The aim is to find the pressure at which the density of PtBi (NiAs type) reaches 15.24 g/cm³, within 0.03 g/cm³. Calculations with PET-OMAD-S in UPET are used to answer this. At settings other than 0, 1.5, 3 and 4.5 GPa, no runs could be done.

Starting at 0 GPa gives a value of 14.86 g/cm³.

Up to this point the value was too low. It is known that pressure raises the density, so the search moved to 3 GPa and obtained 15.24 g/cm³. This meets the target within the tolerance, which ended the search.